### Tuning the band gap of ZnGeP2 (I-42d) by shear strain between [100] and [001]

We search for the shear strain between [100] and [001] at which the band gap of ZnGeP2 (I-42d) reaches 1.40 eV within 0.01 eV, computing each run with r2SCAN in the unnamed plane-wave code. We restrict the calculations to the settings 0, +1.12, +2.25 and +3.38 %, since the setup admits no others.

Starting at 0 %, we find 1.43 eV. With the first setting at the edge of the range and its value too high, the search has only one direction to go. It proceeds to +2.25 %, which gives 1.33 eV. The last two runs define a line that meets the target at roughly +0.7 %. We take the nearest setting, +1.12 %, and get 1.40 eV. This is close enough to the target of 1.40 eV, and the protocol ends after three runs.

The following table records each run in the sequence in which it takes place.

| strain (%) | band gap (eV) |
|---|---|
| 0 | 1.43 |
| 2.25 | 1.33 |
| 1.12 | 1.40 |